## Search over share of Cs replaced by Rb for a target volume per atom of CsO (Immm)

I wanted to find the share of Cs replaced by Rb at which the volume per atom of CsO (Immm) reaches 23.074 Å³, within 0.200 Å³, using PBE+D3(BJ) calculations in the unnamed plane-wave code. Only the settings 0, 16.7, 50, 83.3 and 100 % are open to me for calculations.

At 50 %, the first result was 24.420 Å³. The value is above the target. To find the direction, I tried 100 %, which gave 22.273 Å³.

A straight line through the last two runs reaches the target at about 81 %. The nearest available setting is 83.3 %, which gave 22.986 Å³. The result lies within the tolerance of the target, so no further runs are needed.